Which strain along [1-100] under uniaxial stress brings the isotopically pure lattice thermal conductivity at 300 K of Al2InAs2P (P3m1) to 16.4 W/(m K)? We accept anything within 0.1 W/(m K). To find out, we run PBEsol in VASP 6.6.1. The catch is that runs exist for -2.25, -1.5, -0.75 and 0 % and for nothing in between.

Start with 0 %. The value comes out at 17.4 W/(m K).

With the extreme setting yielding an excessive value in the first run, the remaining candidates all lie on a single side. The subsequent calculation at -1.5 % returns 16.7 W/(m K).

Draw a straight line through the last two runs. It hits the target at about -2.14 %. The nearest setting we can use is -2.25 %, and it gives 16.4 W/(m K).

That result falls inside the tolerance. The search ends here, with three runs in total.